This example shows how to search for the biaxial strain in its plane that brings the minimum direct gap of WMoS4 (single layer) to 1.483 eV, within 0.040 eV. Each run is an LDA (VWN) calculation in FLEUR MaX-R8.1. A separate method, PBEsol, was used to relax the crystal structures before these calculations were run. Each calculation has to use one of the settings listed here: 0, +1, +2 and +4 %.

Our first calculation is at 0 %. The result is 1.810 eV.

Our first run sat at one end of the range of settings, and the value it gave was too high. The only way forward is towards the other end, so we try +2 % next and obtain 1.608 eV.

A straight line through the last two runs reaches the target at about +3.2 %. The nearest setting available is +4 %, which gives 1.411 eV.

No setting meets the tolerance. The target of 1.483 eV falls between the results for +2 % and +4 %, which are next to each other in the list of settings. Of these, +4 % comes closest, giving 1.411 eV. Drawing a straight line between the two results suggests the target would be reached at roughly +3.3 %.